To find the biaxial strain in the (001) plane at which Ba2ZrTiO6 (Fm-3m) has a volume per atom of 14.33 Å³, within 0.02 Å³, a series of PET-OMat-S calculations was run in UPET 0.3.1. Runs can be performed at 0, +0.5, +1 and +1.5 %, and at no settings in between.

Starting from 0 %, the first result is 14.10 Å³. At this point the result is too low. It is known that stretching a crystal usually gives it more volume. This points the search toward +1 %, where the value is 14.29 Å³.

The last step went in the right direction but not far enough, so the next run is at +1.5 %, further on. It gives 14.39 Å³. Both neighbouring settings, +1 % and +1.5 %, miss the tolerance, although the target of 14.33 Å³ lies between their results. The search therefore reports +1 % as the closest, with 14.29 Å³. Interpolating linearly between the two results gives an estimate of about +1.20 %.